Finding the biaxial strain in the (0001) plane that gives AlBPN (P3m1) a chosen band gap

Using PBE in Quantum ESPRESSO 7.5, we look for the biaxial strain in the (0001) plane at which AlBPN (P3m1) has a band gap of 1.303 eV, give or take 0.006 eV. In this workflow the setting can take the values 0, +0.8, +1.6 and +2.4 % and nothing in between.

Our first setting is +0.8 %. The result is 1.272 eV. This is below the target, and one run does not show which way to go, so a second run is made at 0 %. It gives 1.302 eV. With that, the target is reached within the tolerance and the workflow stops.